### Screening crystals of four elements for a prescribed minimum direct gap

Among 10 crystals of four elements, one is to be found whose minimum direct gap equals 0.248 eV within a tolerance of 0.060 eV. The candidates are calculated one after another, with LDA in SIESTA. The geometries were taken from an earlier relaxation carried out with rVV10.

The mean atomic mass of each candidate is already known and is listed below.

| candidate | mean atomic mass (u) |
|---|---|
| MgZnSn2O4 (P4/nmm) | 49 |
| GePbI2Br2 (P2/m) | 116 |
| GeBiSbTe4 (R-3m) | 131 |
| Sr2NbBiO6 (Pmm2) | 57 |
| GeBi2Sb2Te7 (P3m1) | 136 |
| GeSnSb4S8 (R-3m) | 67 |
| AlGaBN3 (P-3m1) | 25 |
| GeSb2Te2S2 (R3m) | 91 |
| GaB3As2N2 (Pmm2) | 35 |
| Ca2NbBiO6 (Pmm2) | 48 |

The selection is guided by earlier results for crystals of four elements, in which a higher mean atomic mass mostly accompanies a smaller minimum direct gap.

GeSb2Te2S2 is calculated first. The result is 0.653 eV. The value lies above the target. A candidate with a higher mean atomic mass is therefore needed, and GePbI2Br2, with 116 u, is calculated, giving 1.829 eV. The result for GePbI2Br2 has moved away from the target, contrary to the rule of thumb, so the mean atomic mass is evidently not all that matters. The search is nevertheless continued. Since the result exceeds the target, the next candidate should have a higher mean atomic mass. GeBi2Sb2Te7 is chosen (136 u), and 0.272 eV is obtained. This result is within the tolerance of the target, so the search among the crystals is complete.